### Which pressure gives LaNi5 (P6/mmm) the desired lattice parameter a

The goal is a lattice parameter a of 4.9233 Å for LaNi5 (P6/mmm), within 0.0070 Å. We vary the pressure and calculate with PBEsol in GPAW 26.7.0. Calculations are available only at 0, 4, 8 and 16 GPa.

Run one uses 4 GPa and gives 4.8794 Å.

The current result is too low. It is known that pressure usually shortens the lattice parameters. The search therefore moves to 0 GPa, which gives 4.9220 Å. The target is reached within the tolerance. In total, two runs were made.